**Matching a chosen volume per atom within crystals that contain iodine**

Of 16 crystals that contain iodine, one is sought whose volume per atom is 43.8 Å³, within 0.9 Å³. Runs use PET-MAD-S 1.6 in UPET, one candidate after another.

The mean atomic mass of each candidate is already known and is listed below.

| candidate | structure | mean atomic mass (u) |
|---|---|---|
| K2MgI4 | I4/mmm | 87.16 |
| CsPbI3 | cubic perovskite | 144.16 |
| Cs2NaI3 | P-3m1 | 111.58 |
| MgZnI4 | I4_1/amd | 99.55 |
| SeICl | R-3 | 80.44 |
| Rb2CdPbI6 | P4/mmm | 125.19 |
| CsPbI3 | P4/mbm | 144.16 |
| Cd2As3I | C2/c | 96.08 |
| Al4Se2SI | Cm | 53.10 |
| CsGeI2Br | P4/mmm | 107.85 |
| Cs2SnPbI6 | P4/m | 135.31 |
| Cu2ICl | P3m1 | 72.36 |
| Cs4Au4I7Br5 | Cmm2 | 130.37 |
| KI | rock salt | 83.00 |
| Ba2SbI | P4/mmm | 130.83 |
| NaTlSn2I6 | P4/mmm | 122.62 |

For crystals that contain iodine, earlier results link a higher mean atomic mass with a larger volume per atom in most cases. That trend steers the choice of candidate. Starting with Cs4Au4I7Br5, the result is 38.8 Å³. That is too low, so next comes a crystal with a higher mean atomic mass: CsPbI3 (cubic perovskite), at 144.16 u. It gives 51.1 Å³. A straight line through the two latest results meets the target at a mean atomic mass of about 135.98 u. Cs2SnPbI6 (135.31 u) is the nearest still untried, and it gives 48.4 Å³. Too high. The next candidate should have a lower mean atomic mass, so Ba2SbI (130.83 u) is tried. It gives 44.1 Å³. That result meets the target of 43.8 Å³, and the search stops after four runs.